**Finding the biaxial strain in the (001) plane that gives Ag3As (Pmm2) a target Fermi velocity**

The aim of this search is to find the biaxial strain in the (001) plane at which the Fermi velocity of Ag3As (Pmm2) reaches 7.83 ×10⁵ m/s, within 0.02 ×10⁵ m/s. Each run is a PBEsol calculation in GPAW 26.7.0. No run can be made at settings other than -2, -1, 0, +1 and +2 %.

A first run is made at 0 %. It gives 7.70 ×10⁵ m/s. The value is too low. Since one run alone does not tell which direction raises it, a second run follows at +1 %, giving 7.79 ×10⁵ m/s. The direction was right, and the next run goes further along it, to +2 %. The result there is 7.89 ×10⁵ m/s. At this point the search stops with no match. The results for +1 % and +2 % enclose the target of 7.83 ×10⁵ m/s, but both lie outside the tolerance, and no setting exists between them. The closest result belongs to +1 %, which gives 7.79 ×10⁵ m/s. A straight line through the two results meets the target at about +1.4 %.